# Which of the crystals of space group P4/mmm has the density we need

I looked for one of 13 crystals of space group P4/mmm with a density of 5.6 g/cm³ within 0.3 g/cm³, calculating the candidates one by one with PBEsol in VASP.

The table below lists each candidate together with its mean atomic mass, known beforehand.

| candidate | mean atomic mass (u) |
|---|---|
| SrHfSnPbO6 | 69 |
| Sc2V2CuPd | 60 |
| Ba2CuHgO4 | 75 |
| Cd7Si | 102 |
| BaHf2PbS6 | 89 |
| Fe6RuGe | 64 |
| NiCu4Ag2Pt | 90 |
| ZnPbSe2 | 108 |
| CsLaNb2O7 | 52 |
| TiAgIr2 | 135 |
| Mn6NiIr | 73 |
| Co2IrRu | 103 |
| TaMo3 | 117 |

Earlier results for crystals of space group P4/mmm show that those with a higher mean atomic mass mostly have a higher density, and I used that to guide the choice.

The search began with TiAgIr2, giving 15.3 g/cm³.

Being above the target, this pointed towards a lower mean atomic mass, so I took Sc2V2CuPd next, with a mean atomic mass of 60 u, and got 6.3 g/cm³.

Going by a straight line through the last two results, the target should lie at a mean atomic mass near 54 u. I chose CsLaNb2O7 (52 u), the closest of those not yet tried, and got 5.6 g/cm³.

This crystal fits the target, so no further candidates needed checking.